Locating the share of Zn replaced by Cd at which MgZnTe2 (P3m1) reaches a set lattice parameter a

At which share of Zn replaced by Cd does the lattice parameter a of MgZnTe2 (P3m1) reach 4.574 Å, within 0.009 Å? We answer this with PBEsol calculations in VASP 6.6.1. We can run the calculation at 0, 33.3, 66.7 and 100 %, but not at any other setting.

The first run, at 0 %, gives 4.400 Å. Run one was made at the edge of the available settings. Its value was too low, which leaves settings on one side only. Setting 66.7 % comes next and gives 4.518 Å. Drawing a straight line through the last two points gives about 98 %. The nearest setting we can use, 100 %, yields 4.575 Å. With this, the target is met and the search is complete.